CuBr (zinc blende): the biaxial strain in the (111) plane that gives a chosen mean nearest-neighbour distance

At which biaxial strain in the (111) plane does the mean nearest-neighbour distance of CuBr (zinc blende) reach 2.462 Å, within 0.001 Å? Calculations with PET-MAD-S 1.6 in UPET answer this. Calculations can be done at -1, 0, +1 and +2 % and at no other setting.

The search begins at 0 %, with a result of 2.445 Å.

It is known that stretching a crystal usually moves its atoms apart. With the current value too low, the search continues at +1 %, which yields 2.452 Å.

By a linear estimate from the last two runs, the target lies at about +2.4 %. The next run is at +2 %, the nearest available setting, and gives 2.462 Å.

With this value the target of 2.462 Å is met, and no further run is needed.